The pressure at which the Fermi velocity of Cu2NF (P-4m2) comes to 3.770 ×10⁵ m/s, within 0.009 ×10⁵ m/s, is sought. Calculations were performed with r2SCAN+rVV10 in VASP. No settings other than 0, 5, 10 and 15 GPa were considered in the calculations.

The value obtained in the first run, at 0 GPa, is 3.633 ×10⁵ m/s.

A value that was too low was obtained in the first run, which used one of the two extreme settings. The remaining candidates all lay on one side, and 10 GPa was taken next. The result was 3.770 ×10⁵ m/s. This value lies within the tolerance, so the search was concluded after two runs.